To find a crystal with an electron affinity of 1.99 eV (tolerance 0.08 eV) among 9 sheets that contain boron, we calculated candidates individually with rev-vdW-DF2 in VASP. Values of the mean nearest-neighbour distance from earlier calculations are available for all candidates and are collected in the table below.

```
candidate	form	mean nearest-neighbour distance (Å)
BP	2 layers	1.853
B2AsN	single layer	1.600
BN	4 layers	1.449
B2SeC	3 layers	1.745
InB2N3	2 layers	1.568
B3P2N	single layer	1.596
BAs	single layer	1.956
BSb	single layer	2.156
B2O3	single layer	1.374
```

The choice of the next candidate was based on earlier results for sheets that contain boron, in which a larger mean nearest-neighbour distance mostly accompanies a larger electron affinity.

1. We began with BN, whose electron affinity comes out as 2.21 eV.
2. With the value above the target, we turned to B2O3, whose mean nearest-neighbour distance is smaller at 1.374 Å, giving 1.96 eV.

With this result within the tolerance, the crystal meets the target of 1.99 eV, and no further candidates were examined.